For AlGa2As3 (P3m1), the goal is a volume per atom of 23.452 Å³ within 0.020 Å³, and the strain along [11-20] under uniaxial stress that gives it is sought through MACE-MPA-0 calculations in MACE 0.3.16. Runs are possible at -1, 0, +1 and +2 % only, so the answer has to be one of these settings.

At +1 %, the first run yields 23.645 Å³. It is known that stretching a crystal usually gives it more volume. With the current value too high, this points to 0 %, and the result there is 23.542 Å³. Linear estimation from the last two runs gives about -0.9 %. At -1 %, the closest setting available, the result is 23.443 Å³. That result lies close enough to 23.452 Å³, so no further run is needed.